**Screening crystals of space group P2_1/m for a prescribed mean nearest-neighbour distance**

Among 13 crystals of space group P2_1/m, we look for one with a mean nearest-neighbour distance of 2.407 Å within 0.030 Å. The mean nearest-neighbour distance is calculated for one candidate at a time with WC in SIESTA.

The table gives the known mean atomic mass for every candidate.

```
candidate  mean atomic mass (u)
ZrTaSi2                    82.1
ZrVSi2                     49.6
YScO3                      36.4
MgSn3O4                    55.6
K2HBrO                     35.0
TiPdSi2                    52.6
ZrTiSi2                    48.8
TiNbSi4                    42.2
BeGa2O4                    30.4
MgGe3O4                    38.3
TiTaSi4                    56.9
TiPtSi2                    74.8
Ag2CO3                     46.0
```

The choice of candidates is guided by earlier results for crystals of space group P2_1/m. In these, the mean nearest-neighbour distance is mostly larger when the mean atomic mass is higher.

For TiPtSi2, the first candidate, the mean nearest-neighbour distance is 2.476 Å. Too high a result calls for a lower mean atomic mass. The candidate TiTaSi4, at 56.9 u, gives 2.506 Å. Against expectation, the result for TiTaSi4 is further from the target. The mean atomic mass gives only a rough guide. Since the value is too high, TiPdSi2 is taken next for its lower mean atomic mass of 52.6 u. The result is 2.427 Å. The result agrees with the target of 2.407 Å within the tolerance. This crystal is the one looked for.